## Search among crystals that contain potassium for a target band gap

Which of 12 crystals that contain potassium has a band gap of 0.82 eV, within 0.20 eV? The band gap is calculated one candidate at a time with WC in GPAW. The geometries used here come from a prior PBEsol relaxation. We already have the mean atomic mass for every candidate, as follows.

```
candidate              mean atomic mass (u)
K2PtF4 (I4/mmm)                       49.90
KF (rock salt)                        29.05
KYHf2Te6 (Amm2)                      125.06
KLi3H8N4 (I-4)                         7.75
CsKInAgCl6 (P4_2/mmc)                 60.74
K2TaNbO6 (P4/mmm)                     44.80
K3TaNb2O9 (Cm)                        41.87
KBiS2 (R-3m)                          78.05
KAsS2 (R-3m)                          44.53
KCl (CsCl type)                       37.27
KYHf2S6 (Amm2)                        67.73
K2ReCl6 (Fm-3m)                       53.01
```

Earlier results for crystals that contain potassium show that those with a higher mean atomic mass mostly have a smaller band gap. This guides the choice. The search begins with KYHf2S6. The calculated band gap is 0.61 eV. To bring the value up, a crystal with a lower mean atomic mass is chosen. This is CsKInAgCl6 (60.74 u), which gives 0.74 eV. This is the crystal sought. The search ends after two runs.